**Finding the biaxial strain in the (100) plane that gives Ta4Co7Cu (C2/m) a desired in-plane stress**

At which biaxial strain in the (100) plane does the in-plane stress of Ta4Co7Cu (C2/m) come to -2.9 GPa, within 0.5 GPa? We settle this by calculations with AM05 in SIESTA. Calculations are available only at the following settings: -1, -0.5, +0.5 and +1 %.

A first calculation at +1 % yields 5.1 GPa. The value so far is too high. Since more stretching needs more tensile stress, the next setting to try is -0.5 %, which gives -2.8 GPa. With that, the target is met within the tolerance, and the search ends.